Which pressure gives Si4Ge4SnC (R3m) a lattice parameter a of 3.8535 Å, within 0.0030 Å? To find out, we calculate the lattice parameter a with PBEsol in CP2K 2026.2 at several settings. Only the settings 0, 1, 2 and 4 GPa are open to calculation, and no values in between can be tried.

The first run, at 0 GPa, gives 3.8736 Å.

So far the value is too high. Physics gives a clear hint here: pressure usually shortens the lattice parameters. Following that hint, we move to 1 GPa and obtain 3.8549 Å.

This result lies within the tolerance, which completes the search.